At which strain along [001] under uniaxial stress does the band gap of ScInN2 (P4/mmm) come to 0.489 eV, within 0.007 eV? Calculations with PBEsol, performed in the unnamed plane-wave code, are used to answer this. Calculations are available only at the following settings: 0, +1, +2 and +3 %.

An initial run is made at 0 % and gives 0.580 eV. The opening run was placed at the end of the range and returned a value above the target. This leaves candidate settings on one side only. The run at +1 % follows and yields 0.535 eV. A linear estimate from the last two runs places the target near +2.0 %. The run is therefore made at +2 %, the closest available setting, and gives 0.490 eV. This is within the tolerance of the target, and the search ends.